Which of 11 crystals that contain germanium had a minimum direct gap of 0.675 eV, within 0.080 eV? To find out, we calculated the minimum direct gap of one candidate at a time, using PBE in VASP. The mean nearest-neighbour distance of each candidate was already known from earlier calculations. We listed these values in the table below.

| candidate | mean nearest-neighbour distance (Å) |
|---|---|
| CdGePN (P3m1) | 2.075 |
| Y2GeS4 (I-4m2) | 2.715 |
| HfTi2GeO8 (P2/m) | 1.962 |
| Ga2Ge2O7 (C2/c) | 1.779 |
| TiGeO3 (P4mm) | 1.918 |
| ZrGe2N4 (R3m) | 1.988 |
| Sr3GeSe (P3m1) | 3.127 |
| Hf2SiGeO8 (Imm2) | 1.877 |
| HfZnCdGeO6 (R3) | 1.985 |
| ZrHf2GeO8 (Amm2) | 1.965 |
| ZrHfSiGeS8 (I-4) | 2.289 |

Our choice was guided by earlier results for crystals that contain germanium. In those, a larger mean nearest-neighbour distance had mostly come with a smaller minimum direct gap.

1. Our first calculation was for ZrHf2GeO8, which gave 2.530 eV.
2. This was too high, so next we chose a crystal with a larger mean nearest-neighbour distance: Y2GeS4, whose mean nearest-neighbour distance is 2.715 Å. It gave 1.413 eV.
3. Since the value was too high, the next candidate needed a larger mean nearest-neighbour distance. We took Sr3GeSe (3.127 Å), which gave 0.653 eV.

That was close enough, and we had found the crystal we were after.